**Searching among crystals of space group I4/mmm for a given maximum zone-centre phonon frequency without LO shift**

Calculations with EAM in LAMMPS are used to find which of 11 crystals of space group I4/mmm has a maximum zone-centre phonon frequency without LO shift of 275.53 cm⁻¹, within 5.00 cm⁻¹. They are made for one candidate at a time. We begin from the volume per atom of the candidates, available from earlier calculations and listed below.

<table>
<tr><th>candidate</th><th>volume per atom (Å³)</th></tr>
<tr><td>NiCu3</td><td>11.61</td></tr>
<tr><td>Ta8W</td><td>17.72</td></tr>
<tr><td>Ni3Pd</td><td>12.02</td></tr>
<tr><td>NiCu2Pt</td><td>11.71</td></tr>
<tr><td>Au8Pt</td><td>16.76</td></tr>
<tr><td>Ag3Pd</td><td>16.34</td></tr>
<tr><td>Ag5Au4</td><td>16.86</td></tr>
<tr><td>Ag3Au5</td><td>16.76</td></tr>
<tr><td>Pd2Pt3</td><td>14.84</td></tr>
<tr><td>CoCu3</td><td>11.64</td></tr>
<tr><td>CuAu2</td><td>15.30</td></tr>
</table>

Within crystals of space group I4/mmm, earlier results show a larger volume per atom mostly paired with a lower maximum zone-centre phonon frequency without LO shift, and this is what guides the choice here. First we calculate Pd2Pt3, which gives 193.43 cm⁻¹. Since the value is too low, the next candidate is CoCu3, with a smaller volume per atom of 11.64 Å³. Its result is 289.15 cm⁻¹. A straight line through the last two results puts the target at a volume per atom of about 12.10 Å³. Of the remaining candidates, Ni3Pd comes nearest, at 12.02 Å³, and it gives 280.15 cm⁻¹. This crystal is therefore the one we were looking for.